# Search for a target maximum zone-centre phonon frequency without LO shift among crystals of two elements

Among 13 crystals of two elements, a crystal is sought whose maximum zone-centre phonon frequency without LO shift equals 125.29 cm⁻¹, within 20.00 cm⁻¹. Each candidate is calculated in turn with rev-vdW-DF2 in Quantum ESPRESSO 7.5.

Known values of the mean atomic mass for all candidates appear in the table below.

| candidate | structure | mean atomic mass (u) |
|---|---|---|
| YPt3 | Cu3Au type | 169 |
| CrSe2 | P6_3/mmc | 70 |
| CdCl2 | R-3m | 61 |
| BeBr2 | Ibam | 56 |
| ZrO2 | fluorite | 41 |
| HgSe | zinc blende | 140 |
| PbI2 | P6_3mc | 154 |
| SnS | Cmcm | 75 |
| NiHg | CsCl type | 130 |
| GaN | P-6m2 | 42 |
| SnS2 | CdI2 type | 61 |
| BAs | P-6m2 | 43 |
| BSb | P-6m2 | 66 |

Among crystals of two elements, a higher mean atomic mass has mostly gone with a lower maximum zone-centre phonon frequency without LO shift in earlier results. The choice of candidate follows this. First in line is NiHg. Its calculated maximum zone-centre phonon frequency without LO shift is 175.85 cm⁻¹. The value is above the target. Moving to a higher mean atomic mass, the search turns to HgSe (140 u), which gives 115.30 cm⁻¹. With this value inside the tolerance, the search is complete after two runs.